Which of 13 crystals of three elements has a Debye temperature of 148 K, within 20 K? The Debye temperature is calculated with PET-OMat-S in UPET, one candidate at a time. The following table lists the volume per atom of each candidate, taken from earlier calculations.

```
candidate         volume per atom (Å³)
Ag2Au2Pt (P2/c)                  17.22
Cd2AsCl (P3m1)                   31.23
BaCaH4 (Pmn2_1)                  15.39
InAgSe2 (R-3m)                   23.03
Si14SnC (P-42m)                  19.58
Nb4CrN5 (I4/mmm)                 10.69
Nb3CN (R3m)                      12.99
AlInAs2 (R3m)                    26.44
Y4ScAs5 (I4/m)                   24.00
AlNiCu2 (R-3m)                   12.31
CuPSe (Pnma)                     19.79
FeNiP (Pm)                       11.03
Nb2SiN3 (P-3m1)                   9.98
```

Since earlier results for crystals of three elements show that those with a larger volume per atom mostly have a lower Debye temperature, the volume per atom of each candidate offered a guide to where its Debye temperature would lie.

The first candidate is AlNiCu2, and its Debye temperature comes out as 391 K.

This is too high, so a crystal with a larger volume per atom is next: InAgSe2, whose volume per atom is 23.03 Å³. It gives 185 K.

A straight line through the last two results puts the target at a volume per atom of about 24.96 Å³. Of the candidates left, Y4ScAs5 comes nearest (24.00 Å³), and it gives 341 K.

With Y4ScAs5, the result moved in the wrong direction, so the volume per atom does not fully determine the outcome. The search continues from here. With the value too high, a candidate with a larger volume per atom follows. Cd2AsCl, whose volume per atom is 31.23 Å³, gives 143 K.

With this, the search has found the crystal it was looking for after four runs.